Sought: the biaxial strain in the (001) plane that brings the density of AlCoCuAg (I-4m2) to 8.259 g/cm³, within 0.009 g/cm³. Each run uses PBEsol in VASP. The available settings are -2, -1, 0, +1 and +2 %. No other setting can be run.

The first run, at 0 %, gives 8.205 g/cm³. It is known that stretching a crystal usually lowers its density. Because the current value is too low, the next run used -2 % and obtained 8.319 g/cm³. The last two runs, joined by a straight line, point to about -0.9 %. At -1 %, the nearest available setting, the result is 8.258 g/cm³. That result is within the tolerance, and the search stops after three runs.